Matching a desired density of states near the Fermi level within a set of crystals that contain titanium

We wish to identify which of 15 crystals that contain titanium comes within 0.050 states/eV per atom of a density of states near the Fermi level of 0.602 states/eV per atom. Each candidate is calculated separately in CP2K 2026.2 with PBE. These calculations start from crystal structures that had been relaxed with PBEsol. The table below gives the mean atomic mass of each candidate, which is known in advance.

\begin{tabular}{lrr}
\hline
candidate & structure & mean atomic mass (u) \\
\hline
Ti2Ta2NbC5 & R3m & 61 \\
Hf3TiB4 & Cmmm & 78 \\
Ti3Nb2CN4 & R3m & 40 \\
TiGeSnC & P3m1 & 63 \\
Ti2RuBiO6 & R3 & 50 \\
Ti3Sb & Pm-3n & 66 \\
Ca2TiMoO6 & P4/mmm & 32 \\
TiCrC2 & R-3m & 31 \\
TiTa & I4\_1/amd & 114 \\
TiTaAl2 & Pmmm & 71 \\
TiCoCuAg & P4mm & 70 \\
TiPdSi2 & Pmc2\_1 & 53 \\
Ti2Ag & I4/mmm & 68 \\
TiNb & Pmmn & 70 \\
Ti3TaSi3Ge & Pm & 60 \\
\hline
\end{tabular}

For crystals that contain titanium, earlier results suggest a simple rule: where the mean atomic mass is higher, the density of states near the Fermi level is mostly higher as well. We let this rule guide the search.

Our starting candidate is Ti2RuBiO6, whose density of states near the Fermi level is found to be 0.343 states/eV per atom. This is too low, so we next choose a crystal with a higher mean atomic mass: TiGeSnC, whose mean atomic mass is 63 u. It gives 0.682 states/eV per atom. Assuming a straight line through the two most recent points, the target should correspond to a mean atomic mass of about 60 u. We therefore calculate Ti3TaSi3Ge, whose mean atomic mass of 60 u is closest, and obtain 0.590 states/eV per atom. With this result we have found the crystal we were looking for, and no further candidates need to be examined.